At which strain along [0001] under uniaxial stress does the band gap of GaP (wurtzite) reach 1.76 eV, within 0.01 eV? To answer this I ran calculations with G0W0@PBE in ABINIT. For the structures themselves, I relied on an earlier relaxation with PBEsol. Please keep in mind that the runs are restricted to -2.4, -1.6, -0.8 and 0 %.

At 0 %, the first calculation gave 2.04 eV. With the extreme setting of the first run giving too high a result, every remaining candidate lay on a single side of it. Of these, -0.8 % was tried next, and the calculation returned 1.96 eV. Drawing a straight line through the last two results, one arrives at about -2.80 %. The closest setting available is -2.4 %, and it gave 1.75 eV. With this result the target is met within the tolerance, after three runs.